Using PBEsol in GPAW 26.7.0, I searched for the strain along [100] under uniaxial stress at which the calculated volume per atom of TaNb3P4 (C2) equals 15.498 Å³ to within 0.006 Å³. Calculations can be carried out only at the following settings: -1.5, -1, -0.5 and 0 %.

I started the search at 0 %, which gave 15.529 Å³. The value obtained so far was too high. Since stretching a crystal usually gives it more volume, I chose −0.5 % as the next setting, which gave 15.495 Å³. This is close enough to 15.498 Å³ to fall within the tolerance, so no further runs were needed. If I interpolate between the runs, I obtain about −0.456 % as the setting giving exactly 15.498 Å³.